This entry determines, by GFN1-xTB calculations in tblite 0.8.0, the biaxial strain in the (001) plane at which AlGaInP3 (Imm2) attains a density of 3.598 g/cm³ within 0.007 g/cm³. Calculations can be done at -1.5, 0, +1.5 and +3 % and at no other settings.

Beginning with 0 %, I get 3.641 g/cm³. So far the result is too high. It is known that stretching a crystal usually lowers its density. This points me to +3 %, and that run gives 3.557 g/cm³. The linear estimate through the last two points is +1.5 %. Taking the nearest available setting, +1.5 %, I obtain 3.597 g/cm³. This is within the tolerance, so I stop here.